Among 9 crystals of space group P-3m1 that contain nitrogen, which one has a maximum zone-centre phonon frequency without LO shift of 480 cm⁻¹, within 5 cm⁻¹? We calculate the maximum zone-centre phonon frequency without LO shift one candidate at a time with PBE in the unnamed plane-wave code.

Earlier calculations provide the volume per atom for all of the candidates, collected in this table:

\begin{tabular}{lr}
\hline
candidate & volume per atom (Å³) \\
\hline
HfTaN2 & 11.5 \\
Sc2VN3 & 10.4 \\
YGa2N3 & 11.4 \\
NbAlN2 & 9.8 \\
TiTaN2 & 10.4 \\
ZrWN2 & 11.2 \\
ZrTaN2 & 11.7 \\
YIn2N3 & 13.6 \\
TiMo2N3 & 9.9 \\
\hline
\end{tabular}

Among earlier results for crystals of space group P-3m1 that contain nitrogen, those with a larger volume per atom mostly have a lower maximum zone-centre phonon frequency without LO shift, so that is what guides the choice here.

1. The first candidate is ZrTaN2, with a maximum zone-centre phonon frequency without LO shift of 470 cm⁻¹.
2. We're below the target, so we pick HfTaN2, whose volume per atom of 11.5 Å³ is smaller. That gives 479 cm⁻¹.

That settles it: this crystal is the one we were looking for.